To establish the pressure that gives Li2GaAu (F-43m) a mean nearest-neighbour distance of 2.5439 Å, within 0.0070 Å, a series of r2SCAN calculations is run in the unnamed code. Calculations are available only at 0, 5, 10 and 15 GPa.

The search begins at 0 GPa, where the result is 2.6725 Å.

So far the result is too high. It is known that pressure usually brings the atoms closer together. The search therefore moves to 10 GPa, and the result there is 2.5760 Å.

A linear estimate from the last two runs places the target at about 13.3 GPa. The run is made at 15 GPa, the nearest available setting, and gives 2.5417 Å.

With this result inside the tolerance, the search is complete after three runs.